Goal: the biaxial strain in the (010) plane at which the density of HfSnO4 (Cmmm) reaches 7.66 g/cm³, within 0.02 g/cm³. Calculations use PET-OMat-S in UPET 0.3.1. Calculations can be done for -0.8, 0, +0.8 and +1.6 % and for no other settings.

The first run is at 0 %. It gives 7.88 g/cm³.
Current value: too high. Since stretching a crystal usually lowers its density, the search moves toward +0.8 %. The run at +0.8 % gives 7.77 g/cm³.
A straight line through the last two runs reaches the target at about +1.60 %. The nearest available setting is +1.6 %. It gives 7.67 g/cm³.
This lies within the tolerance. The search ends.